Among 12 crystals that contain barium, we seek one with a formation energy of −3.260 eV/atom (within 0.100 eV/atom). Candidates are calculated singly, with PBEsol in Quantum ESPRESSO, until one meets this.

Each candidate's mean nearest-neighbour distance, known from earlier work of this kind, is given in the table that follows.

| candidate | structure | mean nearest-neighbour distance (Å) |
|---|---|---|
| BaCaNb2O6 | P4/mmm | 2.1648 |
| BaPb3Te4 | Pm-3m | 3.2922 |
| BaLaAg4 | F-43m | 3.0746 |
| BaSrHfTiO6 | Pmm2 | 2.1087 |
| BaMoO3 | cubic perovskite | 2.1729 |
| BaWO3 | cubic perovskite | 2.1813 |
| Ba2In2HgO6 | R-3m | 2.1223 |
| BaSrCd10 | P6/mmm | 3.0076 |
| BaAlBO3F2 | P-62c | 1.7325 |
| BaSrTiSnO6 | Pmmm | 2.1450 |
| BaSr2Hg3 | P-3m1 | 3.3872 |
| BaSiN2 | Cmce | 1.9983 |

For crystals that contain barium, previous results indicate that the formation energy is mostly higher where the mean nearest-neighbour distance is larger. The search makes use of this when choosing the next crystal.

1. We start with BaSrTiSnO6. Its formation energy is −2.766 eV/atom.
2. The result is above the target. We therefore move to a smaller mean nearest-neighbour distance and take BaSiN2 (1.9983 Å), which gives −1.307 eV/atom.
3. The result for BaSiN2 runs against the expected tendency and moves away from the target. Other things besides mean nearest-neighbour distance must play a part, so the search continues. Since the value exceeds the target, the next candidate should have a smaller mean nearest-neighbour distance. This is BaAlBO3F2, at 1.7325 Å, which yields −3.225 eV/atom.

That matches the target, −3.260 eV/atom, and the search ends here.